Which of 11 crystals of two elements has an elastic constant C44 of 66.64 GPa, to within 6.00 GPa? To answer this, the elastic constant C44 is calculated candidate by candidate with GFN1-xTB, using tblite 0.8.0.

The following table lists the mean nearest-neighbour distance of each candidate, as known from earlier calculations.

| candidate | mean nearest-neighbour distance (Å) |
|---|---|
| Si2Sn (I4_1/amd) | 2.4605 |
| CoSi (P2_13) | 2.3799 |
| WSe2 (P6_3/mmc) | 2.5197 |
| SiSn4 (R-3m) | 2.6862 |
| GeC3 (P-4m2) | 1.7155 |
| Ge5C7 (P3m1) | 1.7932 |
| GeC (wurtzite) | 2.0046 |
| ZrS2 (fluorite) | 2.7090 |
| Ge3C5 (P-43m) | 1.7637 |
| Si2Sn (I-4m2) | 2.5019 |
| Ge3C (P-6m2) | 2.1442 |

Since earlier results for crystals of two elements show a lower elastic constant C44 mostly accompanying a larger mean nearest-neighbour distance, this relation serves as a guide in the search.

1. For SiSn4, with which the search opens, the result is 9.91 GPa.
2. Since the result lies below the target, we turn to a crystal with a smaller mean nearest-neighbour distance, namely CoSi at 2.3799 Å. It gives 64.88 GPa.

Since the value falls inside the tolerance, the search ends here with this crystal as the one sought.